Here we search among 10 films that contain tellurium for an electron affinity of 4.152 eV. A result within 0.050 eV counts as a match. We calculate the candidates one after another with PBEsol in Quantum ESPRESSO.

The following table gives one value per candidate: its band gap, as found in earlier calculations.

\begin{tabular}{lrrr}
\hline
candidate & crystal structure & film & band gap (eV) \\
\hline
Zn5TeSeS3(100) & Imm2 & 3.9 Å & 1.783 \\
ZrGeTe4(110) & Cmc2\_1 & 3.8 Å & 1.084 \\
AuAsTe2(11-20) & P3m1 & 7.0 Å & 0.151 \\
Y2TeO6(10-11) & R-3 & 9.8 Å & 2.861 \\
BaHfTe3(100) & Pnma & 4.0 Å & 0.303 \\
CdHgTeSe(11-20) & P3m1 & 8.9 Å & 0.978 \\
Sb2TeSeS(010) & P2\_1/m & 8.1 Å & 1.128 \\
TaBiTe4(100) & Pmn2\_1 & 7.7 Å & 0.494 \\
Mg2Zn2Te3S(010) & Cm & 4.3 Å & 2.749 \\
LiAgTe(110) & half-Heusler & 6.9 Å & 0.696 \\
\hline
\end{tabular}

Among films that contain tellurium, a larger band gap mostly goes together with a smaller electron affinity, as earlier results show. This gives us a useful hint for choosing the next candidate.

1. We begin the search with AuAsTe2(11-20). The result is 4.494 eV.
2. To bring the value down, a crystal with a larger band gap is needed. CdHgTeSe(11-20), with a band gap of 0.978 eV, gives 4.444 eV.
3. Since the value exceeds the target, the next candidate should have a larger band gap. The calculation for Zn5TeSeS3(100), whose band gap is 1.783 eV, gives 3.304 eV.
4. The last two results define a straight line, and that line meets the target at a band gap of about 1.184 eV. Of the remaining candidates, Sb2TeSeS(010), with 1.128 eV, is the best match. It gives 3.839 eV.
5. Since the value is too low, a crystal with a smaller band gap is chosen next. This is ZrGeTe4(110), with 1.084 eV, and it gives 3.958 eV.

Here the search stops without a result. If we follow the rule that guided it and look at the values gathered so far, the band gap we are after should be between 0.978 eV and 1.084 eV. No untried candidate sits inside those bounds. Of all the crystals we computed in five runs, ZrGeTe4(110) came closest, with a value of 3.958 eV.